## Picking one of the crystals of space group Cmcm by its volume per atom

The question was which of 10 crystals of space group Cmcm had a volume per atom of 15.218 Å³, within 0.400 Å³. We calculated the volume per atom one candidate at a time, with PBEsol in the unnamed code.

Each candidate came with a known mean atomic mass, shown below.

```
candidate,mean atomic mass (u)
Rb2PbO3,71
Ta3Mo,160
Al2Ru,52
Li2CrO4,19
ZrTiGe,71
Ge3N2O3,37
SrNiS2O,45
NaMgPO3,21
TlAg2I3,133
VCo2SiGe,54
```

Among crystals of space group Cmcm, a higher mean atomic mass had mostly gone with a larger volume per atom in earlier results. We used this to choose.

Ge3N2O3 was calculated first. The volume per atom was 10.733 Å³. This was too low. We picked Rb2PbO3, with a higher mean atomic mass of 71 u. The result was 20.186 Å³. Above the target. A crystal with a lower mean atomic mass was needed. We took SrNiS2O (45 u), which gave 16.545 Å³. The target window for mean atomic mass was set at 37 u to 45 u. It followed from the earlier results and the rule that guided the search. No candidate left untried had a mean atomic mass inside it. The nearest value was SrNiS2O's, 16.545 Å³. The search ended there.